We want the biaxial strain in the (001) plane that brings the mean nearest-neighbour distance of Al2GaInN4 (Pm) to 1.9496 Å, give or take 0.0010 Å. Calculations with PBE, run in VASP 6.6.1, are used to find it. Only -1, 0, +1 and +2 % are on offer as run settings.

A first calculation at 0 % comes out at 1.9363 Å.

+1 % was chosen next because stretching a crystal usually moves its atoms apart and the last value was too low. It comes out at 1.9435 Å.

A straight line through the last two runs reaches the target at about +1.8 %. The nearest setting available is +2 %, which gives 1.9501 Å.

This meets the target of 1.9496 Å to within the tolerance, and the search ends.

Table of runs below, listed in the order they were carried out.

| strain (%) | mean nearest-neighbour distance (Å) |
|---|---|
| 0 | 1.9363 |
| 1 | 1.9435 |
| 2 | 1.9501 |